Matching a target volume per atom among crystals of space group R32

Which of 16 crystals of space group R32 has a volume per atom of 14.195 Å³, within 0.200 Å³? The volume per atom is calculated for one candidate at a time, with PBE in CP2K.

Each candidate is listed here with its mean atomic mass, which needs no new calculation.

```
candidate  mean atomic mass (u)
CO2                          15
LuAlO3                       50
Hf2ZnHgO6                    72
Cr3Ga2Mo3                    73
InBiO3                       74
BaZrAl2O6                    38
TaNb2N3                      68
LuYAl2O6                     41
ScInO3                       42
YAl2GaO6                     31
LuYO3                        62
Cr3Mo3Sn2                    85
PtRu5                       117
GaInS3                       56
LaYGa2O6                     46
Sr2SiCO6                     31
```

Earlier results indicate that, for crystals of space group R32, the volume per atom is mostly larger where the mean atomic mass is higher. The choice of candidates follows this pattern.

For InBiO3, the first candidate, the calculated volume per atom is 15.449 Å³. To bring the value down, the search moves to a lower mean atomic mass. With 62 u, LuYO3 is chosen, and it gives 14.345 Å³. This crystal is the one that was looked for, and the search ends here.